## Solution: choosing the biaxial strain in the (001) plane that gives Ga3Ni9C (P4/mmm) its wanted in-plane stress

Question: which biaxial strain in the (001) plane gives Ga3Ni9C (P4/mmm) an in-plane stress of 2.533 GPa, within 0.300 GPa? It is answered by runs with PET-OMat-S in UPET 0.3.1. Only the following settings are available: -1.5, -0.75, +0.75 and +1.5 %.

The first run, at +0.75 %, gives 1.588 GPa. Here the value is too low. It is known that more stretching needs more tensile stress, so +1.5 % is chosen next. The run gives 3.063 GPa. Between the neighbouring settings +0.75 % and +1.5 % the result passes the target of 2.533 GPa, yet both miss the tolerance. So the search ends without a match. +1.5 % comes closest with 3.063 GPa, and a straight line between the two points gives about +1.23 % for the target.